# Finding the pressure at which AlBP2 (P-4m2) reaches a given band gap

At what pressure does the band gap of AlBP2 (P-4m2) reach 0.97 eV, to within 0.03 eV? We answer this with calculations using r2SCAN in GPAW. Only the settings 0, 5, 10, 15 and 20 GPa are open to calculation, so the search proceeds over this list alone.

Our first run is made at 15 GPa, and it gives 0.55 eV. The value is below the target. Since one run alone does not show the direction, we try 20 GPa next and obtain 0.42 eV.

From a linear estimate through the last two runs, the target should lie near -1.2 GPa. The closest setting on offer is 0 GPa, which gives 0.96 eV. That is close enough to 0.97 eV to meet the tolerance, and the search is therefore finished.